Worked exercise: setting the density of KTiCuN2 (P-4m2) through the biaxial strain in the (001) plane

Task: find the biaxial strain in the (001) plane that gave KTiCuN2 (P-4m2) a density of 3.942 g/cm³, to within 0.004 g/cm³. The calculations were done with LDA in Quantum ESPRESSO 7.5. Only -0.5, 0, +0.5 and +1 % were open to calculation, so the answer had to be chosen from among these values.

Starting at 0 %, we found 3.974 g/cm³.

The result so far was too high. Since stretching a crystal usually lowers its density, the next run used +0.5 %, which gave 3.940 g/cm³.

The search was finished after two runs: at +0.5 %, the value came to 3.940 g/cm³.

Interpolating between the runs, exactly 3.942 g/cm³ would have been reached at about +0.471 %.